# Identification of a crystal with a specified density among crystals of space group Fmm2

The following question is considered: which of 14 crystals of space group Fmm2 has a density of 3.4 g/cm³, within 0.2 g/cm³? The density is obtained with PET-MAD-S 1.6 in UPET 0.3.1, one candidate after another.

Values of the mean atomic mass, known beforehand for every candidate, are collected in the following table.

<table>
<tr><th>candidate</th><th>mean atomic mass (u)</th></tr>
<tr><td>Cu12Sn3Sb</td><td>78</td></tr>
<tr><td>Ta2W2Mo</td><td>165</td></tr>
<tr><td>Cs2PtBr3F3</td><td>84</td></tr>
<tr><td>Si3Sn</td><td>51</td></tr>
<tr><td>Ag2HgSnTe4</td><td>131</td></tr>
<tr><td>Si9Ge2Sn</td><td>43</td></tr>
<tr><td>Ga2Ag2Te3Se</td><td>102</td></tr>
<tr><td>Al2Ga2Sb3As</td><td>79</td></tr>
<tr><td>Ba4Mg2In2SiGe3</td><td>89</td></tr>
<tr><td>LuYCl3F3</td><td>53</td></tr>
<tr><td>Zr4TaNbMo2N8</td><td>59</td></tr>
<tr><td>VWMoSi6</td><td>55</td></tr>
<tr><td>Al2Ga2SbAs3</td><td>67</td></tr>
<tr><td>Cs2PtH3F3</td><td>58</td></tr>
</table>

In earlier results for crystals of space group Fmm2, the density mostly rises with the mean atomic mass, a higher mean atomic mass going with a higher density. This trend guides the selection. For the first candidate, VWMoSi6, the calculation gives 7.1 g/cm³. The value is too high. The next candidate is therefore Si9Ge2Sn, whose mean atomic mass is lower, at 43 u, and for which 3.1 g/cm³ is obtained. A straight line through the last two points meets the target at a mean atomic mass of about 44 u. The candidate nearest to this among those left is Si3Sn (51 u), which gives 3.4 g/cm³. The target of 3.4 g/cm³ is met within the tolerance, and the search among the crystals ends here.